This section searches 14 crystals that contain phosphorus for a crystal with a minimum optical phonon frequency of 37.47 cm⁻¹, allowing a deviation of 5.00 cm⁻¹. Calculations with PET-OMat-S in UPET are carried out for one candidate after another.

Values of the bulk modulus for the candidates are known from earlier calculations and are collected below.

```
candidate   structure  bulk modulus (GPa)
KMnP2S7            C2                13.7
CsMg4P3        P4/mmm                29.9
ScAlP2            R3m                67.5
Cu3AsP           Pmm2                85.6
Ba2Pd4Ge3P       P4mm                70.5
WP            WC type               231.5
Al2AsP          P-4m2                73.8
NbCo2ReP2      Pmn2_1               240.7
Li2PtP2O7        Imma                34.7
LiZnPO4           I-4                62.5
Al4As3P          P3m1                68.7
GaB3P2N2         P3m1               173.9
Al4As2PN           Cm                85.2
AlGa2AsP2        P3m1                71.7
```

For crystals that contain phosphorus, earlier results show a general trend: where the bulk modulus is higher, the minimum optical phonon frequency is mostly higher. This trend guides the choice.

1. The first calculation is made for AlGa2AsP2 and yields 67.20 cm⁻¹.
2. Since the result is above the target, a crystal with a lower bulk modulus is chosen next. This is Li2PtP2O7, whose bulk modulus is 34.7 GPa, and its result is 71.28 cm⁻¹.
3. Here the rule of thumb fails: Li2PtP2O7 moves the result away from the target. The bulk modulus alone cannot predict the outcome, so the search proceeds. Because the last result is too high, the search moves to a crystal with a lower bulk modulus, namely KMnP2S7 (13.7 GPa). The result is 20.03 cm⁻¹.
4. A straight line through the last two results places the target at a bulk modulus of about 20.8 GPa. Of the remaining candidates, CsMg4P3 comes nearest, with 29.9 GPa, and it gives 34.56 cm⁻¹.

That result is within the tolerance, so this is the crystal that was sought.